PBE calculations in VASP are used to find the pressure at which Cu3SbS4 (I-42m) has a lattice parameter a of 5.27 Å, to within 0.01 Å. Only the settings 0, 4, 8 and 12 GPa are open for runs.

The first run, at 0 GPa, gives 5.44 Å.

The value so far is too high. Since pressure usually shortens the lattice parameters, the next setting is 8 GPa, which gives 5.27 Å.

That is near enough to 5.27 Å, so the search ends after two runs.